# The density of states near the Fermi level of Mn6GaInC2 (P4/mmm) and the biaxial strain in the (001) plane needed to hit the target

I wanted to find the biaxial strain in the (001) plane at which Mn6GaInC2 (P4/mmm) has a density of states near the Fermi level of 0.663 states/eV per atom (tolerance 0.005 states/eV per atom), so I ran GPAW 26.7.0 with PBE at several settings. Any run I do has to be at one of -3, -1.5, 0, +1.5 and +3 %, as no other settings are possible.

Starting at 0 %, I got a value of 0.734 states/eV per atom. That is too high, and from one run I couldn't tell which way to go, so I tried +1.5 % next. It gave 0.895 states/eV per atom.

That moved away from the target. I switched to -1.5 %, on the other side, and got 0.661 states/eV per atom. This meets the target of 0.663 states/eV per atom within the tolerance, and I ended the search after three runs.